**A prescribed density of states near the Fermi level for TaCu (WC type) and the thickness of a film with (11-20) faces required to reach it**

It is asked at which thickness of a film with (11-20) faces the density of states near the Fermi level of TaCu (WC type) reaches 0.813 states/eV per atom, within 0.020 states/eV per atom. The question is answered by calculations with PBE in GPAW. The settings open to calculation are restricted to 5.6, 7, 8.4 and 9.8 Å.

A value of 0.962 states/eV per atom results from the first run, at 8.4 Å. This exceeds the target, but one run alone does not reveal how the value responds to the setting. A second run at 5.6 Å gives 1.143 states/eV per atom. This step proved to be in the wrong direction. The next calculation, on the opposite side at 9.8 Å, gives 0.820 states/eV per atom. With this result the target of 0.813 states/eV per atom is reached within the tolerance, and the search is ended.